Among 11 crystals of space group I4/mcm, one with an entropy at 298 K of 38.25 J/(K·mol of atoms), within 0.80 J/(K·mol of atoms), was sought. Candidates were calculated one after another with PET-OMAD-S, using UPET.

The following table gives the known mean atomic mass of each candidate.

| candidate | mean atomic mass (u) |
|---|---|
| Zr2Fe | 79 |
| Al2Cu | 39 |
| Ta2Be | 124 |
| KAuF4 | 52 |
| Ta2Si | 130 |
| InTlTe2 | 144 |
| KHF2 | 20 |
| Ta2Co | 140 |
| Hf2Ge | 143 |
| Ti2Fe | 51 |
| KInTe2 | 102 |

Among crystals of space group I4/mcm, a higher mean atomic mass had mostly gone with a higher entropy at 298 K in earlier results. The choice was guided by this.

Ta2Si was calculated first. Its entropy at 298 K was 31.47 J/(K·mol of atoms). To raise the value, InTlTe2 was calculated next, its mean atomic mass being 144 u and thus higher. The result was 54.14 J/(K·mol of atoms). Drawing a straight line through the previous two results pointed to a mean atomic mass of about 134 u. Among those left, Ta2Co (140 u) was closest. Its result was 35.92 J/(K·mol of atoms). A candidate with a higher mean atomic mass was needed because the result was too low. Hf2Ge, with 143 u, gave 37.76 J/(K·mol of atoms). The crystal therefore met the requirement, and the search stopped here.